The task is to find the pressure at which CaO (rock salt) has a longitudinal speed of sound of 8.65 km/s, to within 0.05 km/s. Each run uses PBEsol in VASP. Runs can only be done at 0, 4, 8, 12 and 16 GPa. Nothing in between is available.

The search begins at 0 GPa, with a result of 8.07 km/s. Run 1 was at an end of the available range. The value was too low. The search continues on the one remaining side. Setting 4 GPa gives 8.38 km/s.

The linear estimate from the last two runs puts the target near 7.5 GPa. We run at 8 GPa, the closest setting, and obtain 8.66 km/s. This meets the tolerance, which ends the search after three runs.